The question was which of these 11 crystals that contain tin reaches a longitudinal speed of sound of 5.1 km/s, give or take 0.1 km/s. I worked through them one by one with GFN1-xTB in tblite 0.8.0. From earlier calculations, the volume per atom of each candidate is already known:

| candidate | structure | volume per atom (Å³) |
|---|---|---|
| Si4Ge5Sn2C | Cm | 21.685 |
| Si3Ge3SnC | R3m | 20.332 |
| GeSn | P3m1 | 28.516 |
| Si3Ge3Sn2 | P3m1 | 25.113 |
| Si5Sn | P2_1/m | 23.341 |
| Si2Ge4SnPb | Cm | 26.187 |
| Si3Ge5SnPb | P1 | 25.418 |
| SiGe3Sn2 | Cm | 26.361 |
| Si5GeSn2 | Amm2 | 24.502 |
| Si7GeSn4 | Cm | 25.291 |
| TiSi8SnC10 | R3m | 11.467 |

I chose with one rule in mind: for crystals that contain tin, earlier results show the volume per atom and the longitudinal speed of sound mostly move in opposite directions, so a larger volume per atom points to a lower longitudinal speed of sound.

1. The first crystal I calculated was Si2Ge4SnPb, which gave 4.4 km/s.
2. Too low. Next I took Si5GeSn2, whose volume per atom is smaller (24.502 Å³), and got 5.6 km/s.
3. Joining the last two results with a straight line, I expected the target at a volume per atom of roughly 25.204 Å³. So I took Si7GeSn4 (25.291 Å³) and got 5.2 km/s.

So this is the crystal I was looking for, and I stopped after three runs.